We sought the biaxial strain in the (001) plane at which the volume per atom of Co3RuSi2Ge2 (Cm) reaches 12.94 Å³, within 0.01 Å³, using MACE-MPA-0 calculations in MACE. Runs are available at -3, -2, -1 and 0 % and at no other settings.

The first run, at 0 %, gives 13.23 Å³. The value obtained so far is too high. Since stretching a crystal usually gives it more volume, the next run was made at -2 %, which gives 12.98 Å³. This moves towards the target but does not reach it. Continuing in the same direction to -3 % yields 12.91 Å³. Neither -3 % nor -2 %, which are neighbours among the available settings, gives a result within the tolerance, although the target of 12.94 Å³ lies between the two. The closer is -3 %, at 12.91 Å³. A straight-line estimate between the two results places the target at approximately -2.6 %.